To find which of 15 crystals of three elements reaches a maximum zone-centre phonon frequency without LO shift of 417 cm⁻¹, to within 20 cm⁻¹, the candidates go through PET-OMAD-S calculations in UPET one at a time. Earlier calculations supply one number per candidate, the mean nearest-neighbour distance:

```
candidate	structure	mean nearest-neighbour distance (Å)
TiMoN	R3m	2.07
ZnGeN2	P3m1	1.87
GaIn3N4	P-4m2	2.09
ScAlP2	R-3m	2.55
NbBiO4	P-4m2	2.13
KZnF3	cubic perovskite	2.19
AlIn4Sb5	I-4m2	2.78
Si5GeC4	P3m1	1.94
Si7GeSn2	R3m	2.40
KLuS2	R-3m	2.80
LiAgSe	P4/mmm	2.51
W2Te3O3	Cmmm	2.19
TaNbP2	P4/mmm	2.51
Co2RuSi3	P4/mmm	2.42
WGeO4	I-4m2	1.96
```

Among crystals of three elements, a larger mean nearest-neighbour distance has mostly gone with a lower maximum zone-centre phonon frequency without LO shift in earlier results, and the search uses this to pick candidates.

The first candidate is WGeO4, with a maximum zone-centre phonon frequency without LO shift of 598 cm⁻¹.

The value is above the target, so the next choice is KZnF3, with a larger mean nearest-neighbour distance of 2.19 Å, and it gives 415 cm⁻¹.

This is the crystal the search was looking for, found after two runs.